We searched 12 crystals of space group P1 for an effective electron mass of 0.48 mₑ within 0.01 mₑ, running r2SCAN in VASP 6.6.1 on one candidate at a time.

Values of band gap for all candidates were already available from earlier calculations:

\begin{tabular}{lr}
\hline
candidate & band gap (eV) \\
\hline
Al2Cu2TeSeS2 & 1.668 \\
Cs4GeSnI7Cl5 & 0.844 \\
In2CdSe3S & 1.546 \\
Si3CO8 & 6.616 \\
MgZnSiGeN4 & 3.484 \\
Mg3ZnCl8 & 5.611 \\
MgZnIn2Si2N6 & 2.257 \\
Be2SiSnSb3As & 0.309 \\
Si5Ge7N16 & 3.796 \\
YAlIn2N4 & 1.364 \\
Zn4SiGe3N8 & 2.431 \\
Ga6In2SbAsP6 & 1.045 \\
\hline
\end{tabular}

The choice was guided by earlier results for crystals of space group P1: a larger band gap mostly went with a larger effective electron mass.

The search began with MgZnSiGeN4, at 0.29 mₑ.

Since the result was too low, we chose Mg3ZnCl8, with a larger band gap of 5.611 eV. It gave 0.48 mₑ.

This was the crystal being looked for, and the search ended there.